A crystal is sought among 15 crystals that contain tellurium whose formation energy lies within 0.05 eV/atom of -0.28 eV/atom. The candidates are calculated in turn with r2SCAN, run in VASP. Known mean atomic masses of the candidates:

| candidate | mean atomic mass (u) |
|---|---|
| Hg5TeSe3S (Imm2) | 140.0 |
| Pb3Te2Se (I4/mmm) | 159.3 |
| MgZn3Te2Se2 (Pm) | 79.2 |
| HgPb4Te5 (C2/m) | 166.7 |
| Mg8Te7Se (Pmm2) | 72.9 |
| Zn5HgTe6 (Cm) | 107.8 |
| MgTe (rock salt) | 76.0 |
| Mg5TeS4 (I4/m) | 37.7 |
| Zn4CdTe4Se (R-3m) | 96.3 |
| Pd2Sb2TeSe (P2_1) | 110.5 |
| Mg3Te2Se (C222) | 67.8 |
| Ca5TeSe4 (I4/m) | 64.4 |
| Sc2Ge2Te4S (Cm) | 86.4 |
| GaAgTe2 (R-3m) | 108.2 |
| Ge2Bi2Te4S (Cm) | 122.9 |

For crystals that contain tellurium, earlier results indicate that a higher mean atomic mass mostly goes with a higher formation energy. The search uses this relation. First, GaAgTe2 is calculated, with a formation energy of -0.16 eV/atom. The value is too high. Moving to a lower mean atomic mass, we calculate Zn4CdTe4Se, whose mean atomic mass is 96.3 u, and obtain -0.29 eV/atom. With a result this close to -0.28 eV/atom, this crystal is the one looked for, and the search is complete.